At which pressure does Al3Ga5As8 (Cm) reach a volume per atom of 20.90 Å³, within 0.10 Å³? We determine this by r2SCAN calculations with VASP. The runs can only be carried out at the following settings: 0, 2, 4 and 8 GPa.

We begin with 0 GPa, which yields 22.80 Å³. Known from physics: pressure lowers the volume per atom. With the current value too high, the search moves to 4 GPa and obtains 21.72 Å³.

A straight line through the last two runs reaches the target at about 7.0 GPa. The nearest available setting is 8 GPa, which gives 20.86 Å³. With this, the target of 20.90 Å³ is met within the tolerance, and the search stops.